Tuning the lattice parameter c of ZnHgSeS (R3m) through the pressure

We now ask at which pressure the lattice parameter c of ZnHgSeS (R3m) reaches 20.47 Å, to within 0.01 Å, and we answer this with calculations using PBE in GPAW 26.7.0. We should keep in mind that runs are possible only at 0, 1, 2 and 4 GPa.

We begin at 0 GPa, where the calculation yields 20.63 Å.

So far the result is too high. Physics tells us that pressure usually shortens the lattice parameters, and following that hint we move to 2 GPa, where the value comes out at 20.47 Å.

At 2 GPa we have 20.47 Å, close enough to 20.47 Å, and the search is complete after two runs.